Using PBE+D3(BJ) in Quantum ESPRESSO, we will search for the pressure at which the volume per atom of SnSbCl (P3m1) comes to 28.358 Å³, allowing a deviation of 0.200 Å³. Keep in mind that runs can only be done at the following settings: 0, 2, 4 and 6 GPa.

At 6 GPa, the first run comes out at 26.046 Å³.
So far the value is too low. Since pressure lowers the volume per atom, the next setting should lie on the side this points to, so we try 2 GPa. It gives 28.288 Å³.
We are now within the tolerance, which ends the search after two runs.